## Search among crystals that contain aluminium for a specified band gap

The aim is to identify which of 11 crystals that contain aluminium has a band gap of 0.98 eV, within 0.10 eV. The band gap is calculated for one candidate at a time with PBE+D3(BJ) in VASP. Prior to these calculations, the structures had been relaxed using PBE.

The mean atomic mass is known for all candidates, as shown in the table.

```
candidate   structure  mean atomic mass (u)
Ga3AlAs4         Amm2                 66.98
Al2Ga2As3P        R3m                 56.14
AlAg6Bi          Pmm2                110.40
GaAlAs2           R3m                 61.64
Al3In2As5          C2                 68.52
Al2AsP           P3m1                 39.96
AlNO4          P3_221                 17.50
AlGa2As3         P3m1                 65.20
AlBiO3           R-3c                 56.79
Al2Ga3N5        I-4m2                 33.32
Al4AsPO3        P-6m2                 29.09
```

The choice of candidates is guided by earlier results for crystals that contain aluminium, in which a higher mean atomic mass mostly goes with a smaller band gap.

A first calculation for GaAlAs2 gave a band gap of 0.64 eV.

As the last result is too low, Al2Ga2As3P, with a lower mean atomic mass (56.14 u), was calculated next and gave 0.98 eV.

The target of 0.98 eV is thereby met within the tolerance, and this crystal is identified as the one sought.